For Ta2O5 (C2/c), I searched for the thickness of a film with (001) faces that gives an electron affinity of 4.651 eV within 0.040 eV, using r2SCAN in VASP 6.6.1. Only 5.4, 8.1, 10.7 and 13.4 Å can be run, and nothing in between.

The initial calculation at 10.7 Å gives 5.397 eV. That is too high, and one run does not show which direction helps, so I ran 8.1 Å as well: 5.253 eV. The change was in the right direction but too small. A run at 5.4 Å gives 4.660 eV. That is close enough to 4.651 eV to be within the tolerance, so no further runs are needed.

The full list of runs, in order of execution:

| thickness (Å) | electron affinity (eV) |
|---|---|
| 10.7 | 5.397 |
| 8.1 | 5.253 |
| 5.4 | 4.660 |